**Target density in crystals of space group P4/mmm**

Target: a density of 8.050 g/cm³, within 0.400 g/cm³. Candidates: 13 crystals of space group P4/mmm. Method: LDA in GPAW 26.7.0, one candidate at a time. Candidates and their known mean atomic mass:

```json
[
  {"candidate": "NaSn", "mean atomic mass (u)": 70.85},
  {"candidate": "HfTaB2", "mean atomic mass (u)": 95.27},
  {"candidate": "TiSnPb2O6", "mean atomic mass (u)": 67.70},
  {"candidate": "TiZnIr2", "mean atomic mass (u)": 124.42},
  {"candidate": "TeSe3", "mean atomic mass (u)": 91.13},
  {"candidate": "ZrSnPb2O6", "mean atomic mass (u)": 72.03},
  {"candidate": "BaSrZr2O6", "mean atomic mass (u)": 50.34},
  {"candidate": "HfSnPb2O6", "mean atomic mass (u)": 80.76},
  {"candidate": "RuSi2", "mean atomic mass (u)": 52.41},
  {"candidate": "HfTiN2", "mean atomic mass (u)": 63.59},
  {"candidate": "Sr2CaBiN", "mean atomic mass (u)": 87.66},
  {"candidate": "HfNbPb2O6", "mean atomic mass (u)": 78.18},
  {"candidate": "NbW3", "mean atomic mass (u)": 161.11}
]
```

The choice follows a trend seen in earlier results for crystals of space group P4/mmm. When the mean atomic mass is higher, the density is mostly higher too.

1. First candidate: NbW3. Result: 17.049 g/cm³.
2. Too high. We pick a candidate with a lower mean atomic mass, Sr2CaBiN (87.66 u). The result is 5.766 g/cm³.
3. A straight line through the last two results puts the target at a mean atomic mass of about 102.53 u. Among those left, HfTaB2 comes nearest (95.27 u). It gives 12.745 g/cm³.
4. By a straight line through the last two points, the target lies at a mean atomic mass near 90.15 u. We pick TeSe3, with 91.13 u. It gives 6.426 g/cm³.

After four runs, the search stopped without a hit. The expected range for the mean atomic mass is 91.13 u to 95.27 u. This follows from the results and the rule used to pick candidates. No untried candidate is inside this range. The best result was 6.426 g/cm³, for TeSe3.